**Screening crystals that contain sulfur for a chosen shear modulus**

I looked among 14 crystals that contain sulfur for a shear modulus of 25.7 GPa, within 0.7 GPa. The shear modulus was calculated for one candidate after another, with SevenNet-l3i5+D3(BJ) in SevenNet.

I start from the volumes per atom obtained in earlier calculations, which the table below gives for each candidate.

```
candidate    structure  volume per atom (Å³)
AlAgS2           I-42d                 20.90
TiSn2Se3S3        P3m1                 22.59
Cd3Bi2S2Cl8       C2/m                 26.23
Li2YBiS4          C2/m                 20.03
In8Te3Se3S2         Pm                 31.12
Al6Cd4SO12       I-43m                 15.26
Bi2Sb2Se3S3         Cm                 25.39
PtSnS4            P2/m                 19.97
ZnHgS2            P3m1                 22.61
Cs2CdSeSO6         R3m                 18.52
WMo3Te2SeS5         Pm                 19.21
Sn3SeS5           P3m1                 23.17
SnSeS             P3m1                 24.47
ZrS2         CdI2 type                 22.03
```

I relied on a trend seen in earlier results for crystals that contain sulfur: where the volume per atom is larger, the shear modulus mostly falls.

1. I started with In8Te3Se3S2, which gives 10.2 GPa.
2. That is too low, so I turned next to a crystal with a smaller volume per atom: ZrS2, whose volume per atom is 22.03 Å³. It gives 25.7 GPa.

This crystal is the one I was looking for.